Search for a target formation energy among crystals that contain cobalt

Among 11 crystals that contain cobalt, a crystal is sought whose formation energy equals -0.628 eV/atom, within 0.020 eV/atom. Each candidate is calculated in turn with PBEsol in the unnamed code.

Earlier calculations give the mean nearest-neighbour distance of each candidate, as listed below.

| candidate | structure | mean nearest-neighbour distance (Å) |
|---|---|---|
| CdCoO2 | R-3m | 2.171 |
| CoRuSi4 | P4/mmm | 2.316 |
| CoNiSi2 | Pmn2_1 | 2.255 |
| CoNi6PtSi8 | Pm | 2.276 |
| TaCo6Mo | P-6m2 | 2.454 |
| Co3Pd2Si3Ge2 | Cmmm | 2.367 |
| CoPt3 | Cu3Au type | 2.708 |
| MnCo | WC type | 2.405 |
| ThCoSn | P-62m | 2.807 |
| Al10Co3PtRh | Pm | 2.439 |
| VCo2 | Immm | 2.465 |

For crystals that contain cobalt, earlier results indicate that the formation energy is mostly higher where the mean nearest-neighbour distance is larger. This trend guides the choice.

1. The first candidate is Co3Pd2Si3Ge2, with a calculated formation energy of -0.290 eV/atom.
2. Too high a result leads to CdCoO2, a candidate with a smaller mean nearest-neighbour distance (2.171 Å). The calculation gives -0.727 eV/atom.
3. A linear estimate puts the target at a mean nearest-neighbour distance of about 2.215 Å. Of the remaining crystals, CoNiSi2 is nearest, at 2.255 Å, and it yields -0.622 eV/atom.

That crystal meets the target of -0.628 eV/atom, and the search stops here.